Let me now determine at which share of Bi replaced by Sb the lattice parameter a of BiBrO (single layer) equals 3.918 Å to within 0.005 Å. I calculate it with r2SCAN, running the unnamed code. My calculations are limited to the following settings: 0, 25, 50, 75 and 100 %.

I begin at 75 %, which gives 3.829 Å. Too low, then. I do not yet know which way to move, so I try 100 %, which gives 3.806 Å. The direction was wrong, so I turn round and go to 50 %. This gives 3.852 Å. That moved in the right direction, though not far enough. The next run is at 25 %, further on, and gives 3.884 Å. I have not gone far enough yet, although the direction is right. At 0 % I get 3.915 Å. This is near enough to 3.918 Å, and the search is finished.